Finding the share of Ta replaced by Nb at which TaRh3 (Cu3Au type) reaches a wanted density

At which share of Ta replaced by Nb does the density of TaRh3 (Cu3Au type) reach 11.17 g/cm³, within 0.10 g/cm³? We answer this with MACE-MPA-0 calculations in MACE. Runs can be performed at 0, 25, 50, 75 and 100 %, but not at any intermediate setting.

We start at 25 %, which gives 13.04 g/cm³. Too high so far. To see which way to move, we add a run at 50 %, giving 12.41 g/cm³.

The last two runs suggest, on a straight line, a setting of about 99 %. We use 100 % and get 11.15 g/cm³. This lies within the tolerance, which completes the search.